We look among 8 crystals that contain oxygen for one with a density of 4.222 g/cm³, within 0.200 g/cm³. The candidates are calculated one after the other with PBEsol, using the unnamed code.

The mean atomic mass is already known for every candidate and is listed in the table below.

| candidate | mean atomic mass (u) |
|---|---|
| Lu3NbO7 (Cmcm) | 66.35 |
| CaCdO2 (P4/nmm) | 46.12 |
| Hf3NbO8 (Cmmm) | 63.03 |
| Sr2ZrSnO6 (Pmm2) | 48.12 |
| K2TaNbO6 (Cm) | 44.80 |
| NaAlO2 (P4_12_12) | 20.49 |
| LiIO3 (P6_3) | 36.37 |
| Sr2TiSnO6 (I4/m) | 43.78 |

Earlier results for crystals that contain oxygen show that those with a higher mean atomic mass mostly have a higher density. This guides the choice of the next candidate.

The first candidate is Lu3NbO7, whose density comes out as 8.951 g/cm³.

That is too high, so the next candidate is a crystal with a lower mean atomic mass: LiIO3, whose mean atomic mass is 36.37 u. It gives 4.680 g/cm³.

Since the value exceeds the target, the next candidate should have a lower mean atomic mass. This is NaAlO2, at 20.49 u, which yields 2.709 g/cm³.

The search ends here without a match. Judging by the results so far and the rule that guided the search, the crystal sought should have a mean atomic mass between 20.49 u and 36.37 u, yet none of the candidates still untried falls in that range. The closest result was that of LiIO3, at 4.680 g/cm³.